### A target density among crystals that contain sulfur

Which of 10 crystals that contain sulfur reaches a density of 5.17 g/cm³, within 0.10 g/cm³, is settled by calculation. With MACE-MPA-0 in MACE 0.3.16, the candidates are treated one at a time.

For every candidate the mean atomic mass is already known, and the table below lists it.

```json
[
  {"candidate": "CuInS2", "structure": "I-42d", "mean atomic mass (u)": 60.6},
  {"candidate": "Sn3TeSeS", "structure": "Cm", "mean atomic mass (u)": 99.1},
  {"candidate": "Sr3SiS", "structure": "Imma", "mean atomic mass (u)": 64.6},
  {"candidate": "LuTiSO2", "structure": "P4/mmm", "mean atomic mass (u)": 57.4},
  {"candidate": "WS2", "structure": "P2_1/c", "mean atomic mass (u)": 82.7},
  {"candidate": "BaPbSO6", "structure": "F-43m", "mean atomic mass (u)": 52.5},
  {"candidate": "Pb8Se5S3", "structure": "Pmm2", "mean atomic mass (u)": 134.3},
  {"candidate": "GaCuS2", "structure": "P6_3/mmc", "mean atomic mass (u)": 49.3},
  {"candidate": "Hf2SN", "structure": "Pmm2", "mean atomic mass (u)": 100.8},
  {"candidate": "TaNbS8", "structure": "P422", "mean atomic mass (u)": 53.0}
]
```

Among crystals that contain sulfur, a higher mean atomic mass has mostly gone together with a higher density in earlier results, and the search makes use of this.

We begin with Hf2SN and obtain 11.34 g/cm³.

Too high. Following the rule of thumb, we choose GaCuS2, whose mean atomic mass of 49.3 u is lower, and find 4.18 g/cm³.

A straight line through the last two points meets the target at a mean atomic mass of about 56.4 u. The nearest candidate left, LuTiSO2 with 57.4 u, gives 6.65 g/cm³.

Joining the last two results by a straight line, we expect the target at a mean atomic mass of about 52.5 u. Among those left, BaPbSO6 (52.5 u) is nearest and gives 5.20 g/cm³.

Since the result is within the tolerance, the search has found its crystal.